Finding the biaxial strain in the (0001) plane that gives ZrHfTiN3 (P3m1) a chosen density

At which biaxial strain in the (0001) plane does the density of ZrHfTiN3 (P3m1) reach 8.81 g/cm³, within 0.02 g/cm³? This section answers the question with MACE-MPA-0 calculations in MACE. The set of allowed settings is limited to -1.6, -0.8, 0, +0.8 and +1.6 %.

We start at -0.8 %. This gives 8.96 g/cm³. To correct a value that is too high, we use the fact that stretching a crystal usually lowers its density. This leads to 0 %, and the run gives 8.88 g/cm³. Following a straight line through the last two points, the target should lie near +0.70 %. So the next run is at +0.8 %, the closest setting, and gives 8.80 g/cm³. That is close enough to 8.81 g/cm³, and no further runs are needed.